Finding the biaxial strain in the (010) plane that gives Zn2CdTe2Se (Cm) a chosen volume per atom

This search uses r2SCAN in the unnamed plane-wave code to find the biaxial strain in the (010) plane at which Zn2CdTe2Se (Cm) reaches a volume per atom of 28.738 Å³ within 0.090 Å³. Only a fixed set of settings is available for the runs, namely -2.4, -1.2, 0, +1.2 and +2.4 %.

A first run at −1.2 % returns 28.097 Å³. The result so far is too low. Since stretching a crystal usually gives it more volume, the next setting should lie on the side that corrects this, so we ran +1.2 %, which gave 28.930 Å³. The results at −1.2 % and +1.2 % bracket the target. A run at 0 %, between the two, gives 28.502 Å³. We were not able to reach the target within the tolerance. It lies between the results for 0 % and +1.2 %, two neighbouring settings, and no setting exists between them. The best we can report is +1.2 %, with 28.930 Å³. A linear estimate places the target of 28.738 Å³ at about +0.7 %.